## Screening crystals that contain strontium by volume per atom

This search covers 8 crystals that contain strontium. The goal is a volume per atom of 32.195 Å³, within 0.300 Å³. Each candidate is calculated in turn with PW91 in GPAW 26.7.0.

The table below gives the known mean atomic mass of every candidate.

| candidate | mean atomic mass (u) |
|---|---|
| SrHg (CsCl type) | 144.11 |
| SrTiAl2O6 (R32) | 28.54 |
| Ba2SrO3 (P-3m1) | 68.38 |
| SrPbF4 (P4/mmm) | 61.80 |
| Sr2TiSnO6 (Fm-3m) | 43.78 |
| SrCaZrTiO6 (F-43m) | 36.28 |
| SrClF (P4/nmm) | 47.36 |
| SrPbF4 (R-3m) | 61.80 |

Among crystals that contain strontium, a higher mean atomic mass usually goes with a larger volume per atom. The search uses this to pick the next candidate. The first crystal tried is Ba2SrO3, with a volume per atom of 20.352 Å³. The value is too low. The next crystal, SrHg, has a higher mean atomic mass of 144.11 u. The result is 32.283 Å³. The result is within the tolerance of the target. This crystal is the answer, found after two runs.